**Finding a crystal with a chosen band gap among crystals of space group Cm that contain sulfur**

Which of 11 crystals of space group Cm that contain sulfur has a band gap of 0.942 eV, within 0.100 eV? To find out, the band gap was calculated for one candidate after another with r2SCAN in VASP. Values of the formation energy from earlier calculations are available for all the candidates and are listed in the table.

| candidate | formation energy (eV/atom) |
|---|---|
| Pb6Te3Se2S | -0.580 |
| Cu2HgSiTe3S | -0.217 |
| Ge2As2Te3S2 | -0.009 |
| MgCd4HgS6 | -0.837 |
| Mg5HgSe2S4 | -1.362 |
| Zn4Cd2Te3S3 | -0.668 |
| ZnCd2HgS4 | -0.679 |
| CaMg2CdS4 | -1.533 |
| Ti4TeSe2S5 | -1.351 |
| MgCd2Hg3S6 | -0.633 |
| KPH2SO3 | -1.662 |

In earlier results for crystals of space group Cm that contain sulfur, the formation energy and the band gap mostly move in opposite directions, with a higher formation energy going with a smaller band gap, and this guided the choice. The search started with MgCd2Hg3S6, giving a band gap of 0.755 eV. As this is too low, a crystal with a lower formation energy was needed, and Zn4Cd2Te3S3, at -0.668 eV/atom, gives 1.000 eV. The result is within the tolerance of the target, which means this is the crystal being looked for. The search took two runs.